### Which biaxial strain in the (10-10) plane gives MgCdSn2O6 (R3) the wanted band gap

The goal is the biaxial strain in the (10-10) plane that brings the band gap of MgCdSn2O6 (R3) to 3.37 eV, with a tolerance of 0.01 eV. The runs use HSE06@PBE in GPAW 26.7.0. All calculations use structures relaxed beforehand with PBEsol. The search is limited to the settings -0.75, 0, +0.75 and +1.5 %.

We start at 0 % and obtain 3.33 eV. To find the direction after a result below the target, we run at +0.75 % and obtain 3.29 eV. A straight line through the two latest results meets the target near −0.75 %, so the next run uses −0.75 % and returns 3.37 eV. This value falls within the tolerance, and the search concludes.